Here it is shown how the biaxial strain in the (11-20) plane can be found at which the density of CeZn5 (P6/mmm) equals 7.633 g/cm³ to within 0.020 g/cm³. Each run is a calculation with PBEsol in GPAW 26.7.0. Calculations can be run only at the following settings: -1.2, 0, +1.2 and +2.4 %.

To begin with, a calculation is made at 0 %. It gives 7.737 g/cm³. So far the result is too high. It is known that stretching a crystal usually lowers its density. Accordingly, +1.2 % is tried next, and 7.636 g/cm³ is obtained. The required accuracy has been reached, and the search is finished with two runs.